### Finding the biaxial strain in its plane at which GaIn3Te4 (single layer) reaches a target band gap

Using VASP with PBE, we search for the biaxial strain in its plane that gives GaIn3Te4 (single layer) a band gap of 0.64 eV, accepting any result within 0.03 eV of this value. Only the settings 0, +1.5, +3 and +4.5 % are admissible in the runs, which means that the search proceeds over these values alone.

The first run, at 0 %, gives 1.26 eV. The extreme setting used in the first run produced a value that was too high, which leaves only one side of the range open. The run with +1.5 % follows and gives 1.04 eV. The linear estimate from the last two runs places the target at roughly +4.2 %, so the next run is made at +4.5 %, the nearest setting available. It gives 0.62 eV. With 0.62 eV at +4.5 %, the target of 0.64 eV is met, and the search ends after three runs.

All calculations made in the course of this search appear in the table below, in the order in which they were run.

```
strain (%)  band gap (eV)
0                    1.26
1.5                  1.04
4.5                  0.62
```